This search asks which of 13 crystals of space group R-3c has a density of 5.37 g/cm³, within 0.20 g/cm³. We calculate the density with PET-OMat-S in UPET 0.3.1, one candidate at a time. Below, we list the mean atomic mass that is already known for each candidate.

| candidate | mean atomic mass (u) |
|---|---|
| PrAlO3 | 43.18 |
| GaBO3 | 25.71 |
| ScGaO3 | 32.54 |
| Ba6In5N | 117.67 |
| Rh2O3 | 50.76 |
| SO3 | 20.01 |
| Cs4PbBr6 | 110.75 |
| Gd2O3 | 72.50 |
| MgCO3 | 16.86 |
| NdAlO3 | 43.84 |
| AlBO3 | 17.16 |
| InBO3 | 34.73 |
| Ni3C | 47.02 |

Earlier results for crystals of space group R-3c show that those with a higher mean atomic mass mostly have a higher density. This guides the choice among the candidates.

NdAlO3 comes first and gives a density of 6.70 g/cm³.

Too high, so we choose AlBO3, whose mean atomic mass is lower at 17.16 u. Its result is 3.50 g/cm³.

The last two results, joined by a straight line, point to a mean atomic mass of about 32.75 u. Of the candidates left, ScGaO3 lies closest with 32.54 u. It gives 4.51 g/cm³.

Too low, so we choose PrAlO3, whose mean atomic mass is higher at 43.18 u. Its result is 6.53 g/cm³.

A linear estimate from the last two results places the target near a mean atomic mass of 37.07 u. The closest remaining candidate is InBO3, at 34.73 u, which yields 5.29 g/cm³.

The result falls within the tolerance of the target, so this crystal is the one sought, found after five runs.